The aim is to find, among 9 crystals of space group P-4m2 that contain sulfur, one with a bulk modulus of 75.5 GPa, within a tolerance of 1.0 GPa. The calculations use PBEsol in the unnamed code and are done one candidate at a time.

Earlier calculations provide the formation energy for all candidates. They are collected here.

<table>
<tr><th>candidate</th><th>formation energy (eV/atom)</th></tr>
<tr><td>Hg6SeS5</td><td>-0.199</td></tr>
<tr><td>ZnCuS2</td><td>-0.481</td></tr>
<tr><td>Hf2SiGeS2</td><td>-1.213</td></tr>
<tr><td>Zn6SeS5</td><td>-0.798</td></tr>
<tr><td>Hg2TeS</td><td>-0.142</td></tr>
<tr><td>Zn2SeS</td><td>-0.740</td></tr>
<tr><td>Ga3CuP2S2</td><td>-0.502</td></tr>
<tr><td>CuInS2</td><td>-0.518</td></tr>
<tr><td>Al3CuP2S2</td><td>-0.696</td></tr>
</table>

The choice is guided by what earlier results show for crystals of space group P-4m2 that contain sulfur: where the formation energy is higher, the bulk modulus is mostly lower.

We start with Al3CuP2S2. Its bulk modulus is 88.6 GPa.

The result lies above the target, so the search moves to a higher formation energy. CuInS2, at -0.518 eV/atom, gives 76.2 GPa.

This is the crystal we were looking for, and the search ends here.